### Search among crystals of space group C222 for a target shear modulus

Among 11 crystals of space group C222, one with a shear modulus of 139.0 GPa is sought. The tolerance is 5.0 GPa. Calculations use PBEsol in the unnamed plane-wave code and cover one candidate per run. Earlier calculations give the formation energy for every candidate. The table lists them.

```
candidate	formation energy (eV/atom)
AuPdSn8	-0.215
W2MoSi6	-0.450
WMo2Si6	-0.515
NiAuSn8	-0.149
Al5InP6	-0.513
AlGa2In3Sb6	-0.084
Al2Ga4As5P	-0.367
V2Zn3Al3	-0.082
PdPtSn8	-0.315
Ti2VGe6	-0.437
TiNb2Si6	-0.674
```

Earlier results for crystals of space group C222 show a trend. Those with a higher formation energy mostly have a lower shear modulus. This guides the choice of candidates.

The search starts with AlGa2In3Sb6. The calculated shear modulus is 24.1 GPa. The last result is too low. A crystal with a lower formation energy is next. This is Al5InP6, with a formation energy of -0.513 eV/atom. It gives 43.0 GPa. Since the value is too low, TiNb2Si6 follows. Its formation energy of -0.674 eV/atom is lower. The calculation gives 142.5 GPa. This crystal matches the target of 139.0 GPa. The search is complete after three runs.